At what biaxial strain in the (001) plane does the density of ZnCdTeSe (Pm) come to 5.63 g/cm³? A result within 0.01 g/cm³ is accepted, and each run is made with PET-MAD-S 1.6+D3(BJ) in UPET 0.3.1. Calculations can be carried out at the following settings only: -2, -1, 0, +1 and +2 %.

At +2 %, the calculation yields 5.57 g/cm³. It is known that stretching a crystal usually lowers its density. With the current value too low, the setting is therefore moved to 0 %, and 5.69 g/cm³ is obtained. A straight line through the last two runs reaches the target at about +1.0 %. The nearest available setting is +1 %, which gives 5.63 g/cm³. The required value, 5.63 g/cm³, is reproduced within the tolerance, and the search is concluded.